Calculations with r2SCAN in VASP are used to determine the biaxial strain in the (001) plane at which the effective electron mass of SrCaC2O6 (Pmc2_1) equals 1.060 mₑ, within 0.006 mₑ. Only a limited set of settings is available for the calculations, namely 0, +0.75, +1.5 and +2.25 %.

At 0 %, the calculation yields 1.019 mₑ. The first run was made at the extreme setting, and the value obtained is too low. Only settings on one side remain, so +0.75 % is taken next. It gives 1.036 mₑ. The linear estimate from the last two runs is about +1.81 %. Since +1.5 % is the nearest available setting, it is chosen, and it gives 1.057 mₑ. The required value, 1.060 mₑ, is reproduced within the tolerance, and the search is concluded.